Using SIESTA with PBEsol, the search determines the shear strain between [11-20] and [1-100] at which the mean nearest-neighbour distance of Al10WMo (P312) equals 2.7342 Å, within a tolerance of 0.0008 Å. Calculations are limited to a fixed set of settings, namely 0, +2.25, +4.5 and +6.75 %.

The first run, at +6.75 %, gives 2.7243 Å. With the starting setting at the edge of what is available and its result below the target, the search can only proceed in one direction. It moves to +2.25 %, where the calculation returns 2.7377 Å. The target lies between the results at +2.25 % and +6.75 %, so the next run is at +4.5 %, between the two. It gives 2.7345 Å. This meets the target within the allowed tolerance, and the search ends with three runs in total.